# Finding the share of Si replaced by Co that gives Si9GeSnC (Cm) a chosen density of states near the Fermi level

The question: at which share of Si replaced by Co does the density of states near the Fermi level of Si9GeSnC (Cm) reach 0.186 states/eV per atom, within 0.010 states/eV per atom? Calculations with PBE in VASP 6.6.1 answer it. Before these calculations, all structures had been relaxed with PBEsol. Runs are available only at 0, 3.7, 5.56 and 11.11 %.

First run: at 0 %, the result is 0.121 states/eV per atom. The search starts at the edge of the range of settings. That first value is already too low. So every remaining candidate lies on one side. Next comes 5.56 %. The result is 0.226 states/eV per atom. A straight line through the last two runs reaches the target at about 3.4 %. The nearest available setting is 3.7 %. It gives 0.188 states/eV per atom. The result is close enough to 0.186 states/eV per atom. The search is complete after three runs.